Target Fermi velocity among crystals that contain oxygen

Among 9 crystals that contain oxygen, the workflow seeks one with a Fermi velocity within 0.10 ×10⁵ m/s of 5.16 ×10⁵ m/s, calculating the Fermi velocity with PBE+D3(BJ) in the unnamed code for one candidate at a time.

From earlier calculations, the candidates have the following values of volume per atom:

| candidate | structure | volume per atom (Å³) |
|---|---|---|
| CuScO2 | P4/mmm | 10.369 |
| ScAgO2 | P4/mmm | 14.000 |
| GaCuO2 | P4mm | 12.375 |
| NbO2 | CdI2 type | 12.581 |
| InCuO2 | P4mm | 12.166 |
| InAgO2 | P4/mmm | 14.633 |
| GaAgO2 | P4/mmm | 12.902 |
| VAuO2 | R-3m | 13.382 |
| GaCuO2 | I4mm | 13.024 |

In earlier results on crystals that contain oxygen, volumes per atom and Fermi velocities mostly move in opposite directions, a larger volume per atom going with a lower Fermi velocity. The search relies on this. The search starts with GaCuO2 (I4mm), whose Fermi velocity comes out as 3.55 ×10⁵ m/s. The result lies below the target, so the search moves to a smaller volume per atom. InCuO2, at 12.166 Å³, gives 5.48 ×10⁵ m/s. A straight line through the last two results puts the target at a volume per atom of about 12.308 Å³. Of the remaining candidates, GaCuO2 (P4mm) comes nearest (12.375 Å³) and gives 5.20 ×10⁵ m/s. GaCuO2 (P4mm) meets the target with 5.20 ×10⁵ m/s.